Among 15 crystals of space group P3m1, I searched for an effective hole mass of 3.022 mₑ within 0.040 mₑ, running PBEsol in VASP for one candidate at a time.

The band gap of each candidate is known from earlier calculations:

```
candidate    band gap (eV)
CsRb3CuIrC4            0.8
CaMgCdSb2              0.6
ZnCd5Se4S2             0.6
LiAg2BrCl2             1.6
TiSiSn2O8              3.0
Cd4Pb2Se3S3            1.0
MgZn2TeS2              0.5
LiGaS2                 0.6
Al2Ga6AsP7             1.2
YGa2In3N6              0.6
Zn4SeS3                1.6
BeHgS2                 0.8
AlGaTlP3               0.5
GePb2Te3               0.4
Mg2Zn3PbTe6            1.0
```

Among crystals of space group P3m1, a larger band gap has mostly gone with a larger effective hole mass in earlier results, so the search uses that.

The first run, for Cd4Pb2Se3S3, gives 1.066 mₑ.

That is below target. Next is TiSiSn2O8, with a larger band gap of 3.0 eV. Result: 3.036 mₑ.

That is close enough to 3.022 mₑ to be within the tolerance, so this crystal is the one sought.